### Finding the share of Br replaced by I that gives CsPbBr3 (Pnma) a wanted lattice parameter a

Question: what share of Br replaced by I gives CsPbBr3 (Pnma) a lattice parameter a of 10.671 Å, within 0.020 Å? Runs at several settings with r2SCAN in VASP answer it. The available settings are 0, 33.3, 50, 75 and 100 %. Runs at other values are not possible.

Starting at 0 %, the value comes out as 9.848 Å. Next run: 50 %, which gives 10.389 Å. It was chosen because the first run used a setting at one end of the range and gave too low a value, so all remaining candidates lie on one side. Drawing a straight line through the last two points puts the target near 76 %. We run at 75 %, the closest setting, and get 10.612 Å. The direction was right but the step too small. A run at 100 % gives 10.668 Å. This is within the tolerance, so the search stops here.